**Screening crystals that contain zinc for a target effective electron mass**

The goal is a crystal with an effective electron mass of 0.08 mₑ, within 0.02 mₑ, from a pool of 11 crystals that contain zinc. Calculations with WC, run in GPAW 26.7.0, check the candidates one by one. The atomic positions and cell shapes were taken from r2SCAN relaxations done beforehand. Each candidate's band gap has been calculated before. The values are as follows.

```
candidate  structure  band gap (eV)
MgZn2SeS2       P3m1           1.56
Ba2ZnB2O6       R-3m           3.61
Ta2ZnO6     P4_2/mnm           2.80
ZnPbS2           R3m           0.84
Sr2ZnN2       I4/mmm           0.75
Sr2ZnP2       I4/mmm           0.46
ZnPbTeSe        P3m1           0.64
Zn3Te2Se        Imm2           0.96
Zn2HgS3         P3m1           0.34
Sr2ZnAs2      I4/mmm           0.34
ZnPb2O3         C2/m           1.82
```

Earlier results for crystals that contain zinc show that those with a larger band gap mostly have a larger effective electron mass. This guides the choice of the next candidate. The search starts with MgZn2SeS2, whose effective electron mass turns out to be 0.15 mₑ. The result lies above the target. We move to a crystal with a smaller band gap, Zn3Te2Se (0.96 eV), and get 0.08 mₑ. This crystal meets the target, and the search stops here.